The density of Cs2AgSbI6 (P4/mmm) should come to 5.50 g/cm³, within 0.05 g/cm³. The pressure that achieves this is sought with PBE+D3(BJ) in CP2K. Runs are possible only at 0, 2, 4 and 6 GPa.

Starting at 0 GPa yields 4.80 g/cm³. Current value: too low. It is known that pressure raises the density. Accordingly, 2 GPa comes next and gives 5.21 g/cm³. A straight line through the last two runs reaches the target near 3.4 GPa. The nearest available setting is 4 GPa, which gives 5.52 g/cm³. That is within the tolerance of the target, so the search ends.

Every run mentioned so far is collected in the following table, first to last.

```
pressure (GPa)  density (g/cm³)
0                          4.80
2                          5.21
4                          5.52
```